We searched among 12 crystals of space group Pm for one with a maximum zone-centre phonon frequency without LO shift of 253.3 cm⁻¹, within 10.0 cm⁻¹, calculating the maximum zone-centre phonon frequency without LO shift of one candidate at a time with MACE-MPA-0 in MACE 0.3.16. From earlier calculations, the mean nearest-neighbour distance was available for all candidates, as shown here.

| candidate | mean nearest-neighbour distance (Å) |
|---|---|
| CoPt3SiGe3 | 2.427 |
| Cd8Te3Se2S3 | 2.666 |
| Mg4TeSe2S | 2.570 |
| MgZn4Cd3O8 | 2.044 |
| Zr2TiMoSi4 | 2.524 |
| Zr2TiNbSi4 | 2.537 |
| Mg3Zn4CdS8 | 2.394 |
| MgSc2In2CdO8 | 2.072 |
| Fe2Ni5Pd4Pt | 2.569 |
| AlGa7Sb2As6 | 2.508 |
| Fe3Ni5 | 2.498 |
| Ti4Ni3PtSi4 | 2.419 |

Among crystals of space group Pm, earlier results showed that the maximum zone-centre phonon frequency without LO shift was mostly lower where the mean nearest-neighbour distance was larger. The search followed this trend.

The first candidate was Zr2TiNbSi4, whose maximum zone-centre phonon frequency without LO shift came out as 388.1 cm⁻¹.

Being too high, the result led to the choice of Cd8Te3Se2S3, a crystal with a larger mean nearest-neighbour distance of 2.666 Å, which yielded 247.5 cm⁻¹.

The value was close enough to 253.3 cm⁻¹, and the search stopped with this crystal.